Determination of the pressure that yields a prescribed volume per atom in FePdAs2Se2 (P2_1)

The aim is a volume per atom of 16.4 Å³ for FePdAs2Se2 (P2_1), with a tolerance of 0.1 Å³. The required pressure is located by a series of PBEsol calculations in VASP 6.6.1. The settings considered here are restricted to 0, 2.5, 5, 7.5 and 10 GPa.

A first calculation at 5 GPa gives 16.1 Å³. It is known that pressure lowers the volume per atom. With the current value too low, the calculation was therefore repeated at 2.5 GPa, which yielded 16.4 Å³. The search ends at 2.5 GPa, which gives 16.4 Å³ and satisfies the target, after two runs.